### Searching among crystals that contain germanium for a given minimum direct gap

Calculations with HSE06 in VASP 6.6.1 are used to search 12 crystals that contain germanium for one whose minimum direct gap comes to 5.5 eV, allowing a deviation of 0.2 eV, with one candidate calculated at a time. The calculations start from crystal structures that had already been relaxed with r2SCAN.

The search can draw on the mean atomic mass, known for every candidate and set out in the table below.

\begin{tabular}{lrr}
\hline
candidate & structure & mean atomic mass (u) \\
\hline
SiGe & R-3m & 50.4 \\
MgAg2GeSe4 & I-42m & 78.6 \\
ZrGeO4 & P4/nbm & 38.0 \\
Si2GeSnO8 & Pm & 31.3 \\
TiGeO3 & Amm2 & 33.7 \\
Rb2GeF6 & Fm-3m & 39.7 \\
ZnCu2GeSe2S2 & Pmn2\_1 & 60.9 \\
Si5Ge & I-4m2 & 35.5 \\
Cu4Hg2GeSnSe8 & Amm2 & 92.4 \\
Zr2HfGeO8 & Cm & 46.8 \\
Ge2PN3 & P2\_1 & 36.4 \\
GeSb2Te2S2 & Cm & 90.8 \\
\hline
\end{tabular}

Earlier results for crystals that contain germanium show that those with a higher mean atomic mass mostly have a smaller minimum direct gap, and this trend guides the choice of candidates.

The search opens with Rb2GeF6, for which the minimum direct gap comes to 8.7 eV. Because the value exceeds the target, ZnCu2GeSe2S2 is tried next, since its mean atomic mass of 60.9 u is higher. It returns 1.5 eV. The last two results, joined by a straight line, point to a mean atomic mass of about 49.1 u. The search therefore continues with SiGe, whose mean atomic mass of 50.4 u is the closest among those left, and obtains 1.2 eV. Against the rule of thumb, SiGe takes the value further from the target, so the mean atomic mass evidently does not decide the outcome on its own. The search goes on from here. Because the value is below the target, Zr2HfGeO8 is tried next, since its mean atomic mass of 46.8 u is lower. It returns 5.5 eV. This is accordingly the crystal that the search set out to find.